## Selecting from crystals of space group Cm by band gap

Calculations with PBE+D3 in CP2K were made, one candidate at a time, to find which of 14 crystals of space group Cm reached a band gap of 1.747 eV, within 0.070 eV.

Before the search, the formation energy of every candidate was available from earlier work, and these values were tabulated as follows.

| candidate | formation energy (eV/atom) |
|---|---|
| GaGeSn2 | 0.0702 |
| In2AsP | -0.2269 |
| GaIn4Sb3P2 | -0.1867 |
| CuAg2TeS3I | -0.1921 |
| In6Sb5As | -0.1433 |
| Al2InN3 | -0.9525 |
| MgZnSe2 | -0.9449 |
| Zn3CdHg2Se6 | -0.4827 |
| BiSbS3 | -0.3177 |
| Ga2InSbAs2 | -0.2575 |
| Hg3SeS2 | -0.2022 |
| BiSb3S6 | -0.3148 |
| Al5InAs2P4 | -0.5247 |
| AlGa2InSe6 | -0.5405 |

Earlier results for crystals of space group Cm showed that those with a higher formation energy mostly had a smaller band gap, and this guided the choice of candidates. For the first candidate, Zn3CdHg2Se6, the calculation gave a band gap of 0.145 eV. The result was too low. A candidate with a lower formation energy was therefore chosen, Al2InN3 at -0.9525 eV/atom, and it gave 1.890 eV. A straight line through the last two results placed the target at a formation energy of about -0.9140 eV/atom. Of the remaining candidates, MgZnSe2 came nearest, with -0.9449 eV/atom, and gave 1.724 eV. This crystal met the target within the tolerance, which concluded the search after three runs.